It is to be determined at which pressure the minimum direct gap of Y3TaO7 (Cmcm) reaches 3.450 eV, within 0.006 eV. This is answered by calculations with PBEsol in GPAW 26.7.0. The available settings are limited to 0, 4, 8 and 16 GPa, and no runs are possible at other values.

The first run is made at 0 GPa and gives 3.515 eV. With the first run made at a limit of the range and its value too high, settings on only one side are left for consideration. 8 GPa is selected next. The result is 3.453 eV. This result is accepted as within the tolerance, and the search is concluded.